# Looking among films that contain nickel for a given density of states near the Fermi level

The target is a density of states near the Fermi level of 0.52 states/eV per atom, within 0.01 states/eV per atom, and the candidates are 12 films that contain nickel. Calculations with LDA in CP2K are run for one of them at a time. For each candidate the mean nearest-neighbour distance is known from earlier calculations, and the values are as follows.

```
candidate,crystal structure,film,mean nearest-neighbour distance (Å)
La2Al6NiCu(100),–,"8 Å, Ni at the surface",2.5371
Ni2AsP(11-20),P-6m2,3.5 Å,2.2024
Ni3As4P2(111),–,"10 Å, P at the surface",2.4396
NiSb2(010),Pnnm,9.5 Å,2.4708
ZrNiSi2(100),Pmn2_1,7.7 Å,2.3808
CdNiSn2(10-10),–,"7 Å, Sn at the surface",2.5673
Ni4Te3S(10-10),–,"14 Å, S at the surface",2.5136
NiS(11-20),R3m,18.8 Å,2.1742
Ni3CuSn2(001),–,"13 Å, Sn at the surface",2.4603
Ni2SiGe(010),P2_1/m,5.0 Å,2.2364
Al4Ni3(001),C2/m,13.6 Å,2.3536
Ni3Sb2As4(111),–,"10 Å, Sb at the surface",2.4766
```

Among films that contain nickel, a larger mean nearest-neighbour distance has mostly gone with a higher density of states near the Fermi level in earlier results. We use this to decide which candidate to try.

1. The search begins with Ni3CuSn2(001), whose density of states near the Fermi level turns out to be 0.70 states/eV per atom.
2. That is too high, so we turn to a crystal with a smaller mean nearest-neighbour distance: Ni2SiGe(010), whose mean nearest-neighbour distance is 2.2364 Å. It gives 0.45 states/eV per atom.
3. That is too low, so we turn to a crystal with a larger mean nearest-neighbour distance: Al4Ni3(001), whose mean nearest-neighbour distance is 2.3536 Å. It gives 0.51 states/eV per atom.

So this is the crystal in question, and no further candidates need to be checked.